### Dependence of the volume per atom of BaSrRu2O6 (Amm2) on strain along [100] under uniaxial stress

The aim was to find the strain along [100] under uniaxial stress at which the volume per atom of BaSrRu2O6 (Amm2) reached 12.55 Å³, within 0.01 Å³. This was determined by calculations with PBEsol in SIESTA 5.4.2. The calculations were restricted to 0, +0.8, +1.6 and +2.4 %, and no other settings were available.

The first run, at 0 %, gave 12.52 Å³. The current value was too low, and because stretching a crystal usually gives it more volume, the search turned to the side this implied. At +0.8 % the result was 12.55 Å³. The value was within the tolerance, so the search concluded after two runs.